## Finding the right share of Si replaced by Sn for a chosen mean nearest-neighbour distance in Si3Ge3N8 (P-6)

Calculations with PET-OMat-S+D3(BJ), run in UPET, are used here to find the share of Si replaced by Sn that brings the mean nearest-neighbour distance of Si3Ge3N8 (P-6) to 1.80 Å within 0.01 Å. The search is confined to 0, 33.3, 66.7 and 100 %, as these are the only settings at which runs can be made.

Starting at 100 %, the calculation gives 1.91 Å. With the first run at a limit of the range and its value too high, the remaining candidates all lie on one side. Trying 66.7 % next gives 1.84 Å. A straight line through the last two runs reaches the target at about 48 %. The nearest available setting is 33.3 %, which gives 1.80 Å. Close enough: the search is complete.